Calculations at the PBEsol level in Quantum ESPRESSO are used here to find at which biaxial strain in the (001) plane the minimum direct gap of AlSb (zinc blende) equals 1.04 eV, within 0.03 eV. We can run the calculations at 0, +1.5, +3 and +4.5 %, and at no other settings.

Starting at 0 %, the calculation gives 1.46 eV. Starting from an end setting gave a result that is too high. The search therefore proceeds in the one direction left open, to +1.5 %, where the result is 1.24 eV.

Following a linear estimate from the last two results, the target lies near +2.9 %, so the next run is at +3 %. It gives 1.04 eV. Being within the tolerance, this result concludes the search.